This entry records a search for the thickness of a film with (11-20) faces at which Al2PN (P3m1) has an ionisation energy of 5.84 eV, to within 0.04 eV. All runs use LDA in CP2K. Only the settings 3.5, 5.2, 7 and 8.7 Å were available for the calculations.

Starting at 5.2 Å, the calculation yielded 5.49 eV.

As the value is too low and the direction is not yet known, a second point was calculated at 7 Å. The result was 5.40 eV.

The result moved away from the target, so the setting was changed in the opposite direction, to 3.5 Å. It gave 5.86 eV.

This result falls within the accepted tolerance around the target of 5.84 eV. No further setting was tested.

The following table lists the runs in the order of their execution.

\begin{tabular}{lr}
\hline
thickness (Å) & ionisation energy (eV) \\
\hline
5.2 & 5.49 \\
7 & 5.40 \\
3.5 & 5.86 \\
\hline
\end{tabular}